Calculations with LDA in CP2K are used to find a suitable share of N replaced by C for TiN (rock salt). The target is a bulk modulus of 326.3 GPa. The tolerance is 2.0 GPa. Calculations are restricted to the settings 0, 25, 50, 75 and 100 %.

Run one uses 50 %. It yields 309.4 GPa. The first value falls short of the target. To find the direction, a second run is made at 100 %. Its result is 291.1 GPa.

The last two results define a straight line. This line meets the target at about 4 %. The next run uses the nearest setting, 0 %, and gives 325.4 GPa. This meets the tolerance. The workflow ends the search.